We want to know at which thickness of a hydrogen-capped film with (001) faces the minimum direct gap of Si (diamond) comes to 1.314 eV, allowing a deviation of 0.030 eV. Calculations with LDA in VASP give the answer. You may choose only among 5.4, 6.8, 8.2 and 9.5 Å, since no other settings can be run.

The first run, at 6.8 Å, gives 1.519 eV.
The result lies too high. One point alone does not show the trend, so we add a run at 9.5 Å, which yields 1.151 eV.
One result at 6.8 Å and one at 9.5 Å enclose the target. The next step is 8.2 Å, between them, with a result of 1.333 eV.
That is close enough to 1.314 eV, and no further runs are needed.